# Determination of the share of Ta replaced by Zr that yields a target lattice parameter c in TaC (rock salt)

This study seeks the share of Ta replaced by Zr that brings the lattice parameter c of TaC (rock salt) to 4.5765 Å, within 0.0100 Å, by means of PET-OMAD-S calculations with UPET. The set of settings at which runs were possible comprises 0, 33.3, 66.7 and 100 % and no others.

At 100 %, the first result is 4.6688 Å. A result that is too high at the outermost setting leaves only one direction open. The subsequent run therefore used 66.7 %, for which the value was 4.5792 Å. This value lies within the tolerance, and the search therefore ends after two runs.